## Transverse strain of Li2InPd (F-43m) as a function of strain along [111] under uniaxial stress

PET-OMat-S calculations with UPET locate the strain along [111] under uniaxial stress giving Li2InPd (F-43m) a transverse strain of 0.270 % (tolerance 0.050 %). Calculations are available only at -2, -1, +1 and +2 %.

At +2 %, the result is −0.495 %. Because a crystal that is stretched in one direction usually shrinks across it, a value that is too low points to −1 %. It gives 0.256 %. This satisfies the tolerance, and the search is complete after two runs.